Among 11 crystals of space group Imm2, the search looks for a lattice parameter a of 2.9112 Å, allowing 0.0400 Å. Each candidate is calculated separately with rVV10 in VASP. The candidates and their known mean atomic masses:

| candidate | mean atomic mass (u) |
|---|---|
| GaB2As3 | 52.7 |
| TaNbP2 | 84.0 |
| NbVP2 | 51.4 |
| TaNbBi2 | 173.0 |
| VCrP2 | 41.2 |
| GaB2P3 | 30.7 |
| Nb3MoS8 | 52.6 |
| AlGa2B2N5 | 25.8 |
| GaB2Sb3 | 76.1 |
| TaNbN2 | 75.5 |
| NbMo3S8 | 53.1 |

Among crystals of space group Imm2, a higher mean atomic mass has mostly gone with a larger lattice parameter a in earlier results. The search uses this as a guide.

The search starts with TaNbBi2, which gives 3.8551 Å. Too high. A crystal with a lower mean atomic mass is chosen, GaB2As3 (52.7 u), and gives 3.6149 Å. This is too high, so the next candidate has a lower mean atomic mass: AlGa2B2N5, with 25.8 u. It gives 2.9305 Å. With this result inside the tolerance, the crystal is identified and the search is complete after three runs.